We run GPAW with r2SCAN+D3(BJ) at several values of the strain along [0001] under uniaxial stress until the mean nearest-neighbour distance of GaInBP3 (P3m1) lies within 0.001 Å of 2.189 Å. The setup permits runs at -3, -2, -1 and 0 %. No intermediate or further settings enter the calculation.

We begin with a run at 0 %. It gives 2.202 Å. The current value is too high. Since stretching a crystal usually moves its atoms apart, the search moves to −2 %, which gives 2.193 Å.

The last two runs define a line that meets the target at roughly −2.9 %. We take the nearest setting, −3 %, and get 2.188 Å. That meets the tolerance, so no further run is needed.